This section searches 9 films that contain oxygen for a crystal with an electron affinity of 3.856 eV, allowing a deviation of 0.100 eV. Calculations with PBE in GPAW are carried out for one candidate after another. The crystal structures were relaxed beforehand with a different method, PBEsol. The table below lists the band gap of each candidate, taken from earlier calculations.

<table>
<tr><th>candidate</th><th>crystal structure</th><th>film</th><th>band gap (eV)</th></tr>
<tr><td>ZrTiO4(010)</td><td>Pc</td><td>5.0 Å</td><td>3.19</td></tr>
<tr><td>TiGe2O6(001)</td><td>C2</td><td>17.3 Å</td><td>3.64</td></tr>
<tr><td>Nb2O5(100)</td><td>Pmmn</td><td>9.5 Å</td><td>1.76</td></tr>
<tr><td>MgCdSnO4(010)</td><td>–</td><td>10 Å, Mg at the surface</td><td>1.37</td></tr>
<tr><td>Mg2SnO4(010)</td><td>Pbam</td><td>14.7 Å</td><td>2.96</td></tr>
<tr><td>Li2CO3(001)</td><td>C2/c</td><td>11.2 Å</td><td>5.05</td></tr>
<tr><td>TiZnO3(10-11)</td><td>R-3</td><td>8.4 Å</td><td>2.79</td></tr>
<tr><td>LiLa2TaO6(010)</td><td>P2_1/c</td><td>11.5 Å</td><td>3.52</td></tr>
<tr><td>BaLaYHfO6(001)</td><td>–</td><td>9 Å, Y at the surface</td><td>3.24</td></tr>
</table>

Among films that contain oxygen, a larger band gap has mostly gone with a smaller electron affinity in earlier results, and the search makes use of this. Starting with Nb2O5(100), the search obtains an electron affinity of 4.523 eV. Since the result is above the target, a crystal with a larger band gap is chosen next. This is TiZnO3(10-11), whose band gap is 2.79 eV, and its result is 3.886 eV. That result is within the tolerance, so this is the crystal that was sought.